## Finding the pressure that gives BeSe (zinc blende) the wanted band gap

Here's a search for the pressure at which BeSe (zinc blende) has a band gap of 1.74 eV (tolerance 0.08 eV). All runs are PBE, done in the unnamed plane-wave code. Only -2, -1, 0, 0.9, 2.1, 3, 4.5, 7, 9, 15, 22.5, 30, 50, 75 and 100 GPa are available as settings for the runs, so intermediate values can't be checked directly.

I started at 0 GPa and got 2.67 eV. That's too high, and from one run there's no telling which way to go, so the second run is at 15 GPa. It gives 2.32 eV.

A straight-line fit to the last two runs points to about 39.86 GPa. The nearest setting is 30 GPa, with a result of 2.03 eV. From the last two runs, a linear estimate gives about 45.00 GPa. The next run is at 50 GPa, the closest setting available, and it gives 1.70 eV. The search ends at 50 GPa, with 1.70 eV against 1.74 eV, after four runs in total.